Searching crystals that contain strontium for a given elastic constant C44

Which of 9 crystals that contain strontium has an elastic constant C44 of 10.5 GPa, within 2.0 GPa? I calculate the elastic constant C44 with MACE-MPA-0 in MACE 0.3.16, one candidate at a time.

The following table lists the mean nearest-neighbour distance for every candidate, as known from earlier calculations.

\begin{tabular}{lrr}
\hline
candidate & structure & mean nearest-neighbour distance (Å) \\
\hline
BaSrBiSb5 & P4/mmm & 3.494 \\
SrCd2Sb2 & P-3m1 & 3.014 \\
Sr3Zr2RuO9 & P4/mmm & 2.208 \\
SrCa2BiP & P4/mmm & 2.931 \\
SrCrO4 & I4\_1/amd & 1.820 \\
BaSrTaSnO6 & P4/mmm & 2.205 \\
Sr3SiO & Pm-3m & 2.732 \\
SrCd2SbP & P3m1 & 2.860 \\
Sr2MgReS6 & Fm-3m & 2.577 \\
\hline
\end{tabular}

I choose the next candidate using a trend from earlier results: in crystals that contain strontium, a larger mean nearest-neighbour distance mostly comes with a lower elastic constant C44.

1. My first calculation is for Sr3SiO, and it gives 36.8 GPa.
2. To bring the value down, I go to a crystal with a larger mean nearest-neighbour distance: BaSrBiSb5 (3.494 Å). It gives 10.3 GPa.

This is the crystal I was looking for, so the search ends here.